From 11 crystals of three elements, find one with an elastic constant C33 of 88.22 GPa, to within 10.00 GPa. Candidates are calculated singly with MACE-MPA-0 in MACE. Earlier calculations give the following values of volume per atom for the candidates.

\begin{tabular}{lr}
\hline
candidate & volume per atom (Å³) \\
\hline
Y3TiO6 (P-62m) & 17.616 \\
Al2PN (P-4m2) & 14.764 \\
Co2RhMo (P4/mmm) & 12.703 \\
BaPbO2 (R-3m) & 24.599 \\
MgHfSi (P6\_3/mmc) & 17.543 \\
MgSeO (R3) & 15.290 \\
Zn3TeO6 (R3) & 11.229 \\
CoMoB (P-62m) & 10.204 \\
ZnCdO2 (P3m1) & 14.584 \\
HfMoSi4 (P4/mmm) & 14.355 \\
BaMg2As2 (P-3m1) & 27.414 \\
\hline
\end{tabular}

Since earlier results for crystals of three elements mostly pair a larger volume per atom with a lower elastic constant C33, this trend directs the search. The search begins with ZnCdO2, which gives 181.11 GPa. Since the value is too high, the search moves to a larger volume per atom. The choice is MgHfSi (17.543 Å³), which gives 162.76 GPa. To bring the value down, Y3TiO6 is taken next, since its volume per atom is larger (17.616 Å³). The result is 175.60 GPa. The result for Y3TiO6 moved away from the target, against the rule of thumb, so volume per atom is not all that counts. The search continues. To bring the value down, BaPbO2 is taken next, since its volume per atom is larger (24.599 Å³). The result is 126.73 GPa. Above the target: a larger volume per atom is needed, and BaMg2As2, at 27.414 Å³, gives 83.68 GPa. Match found. The search is complete after five runs.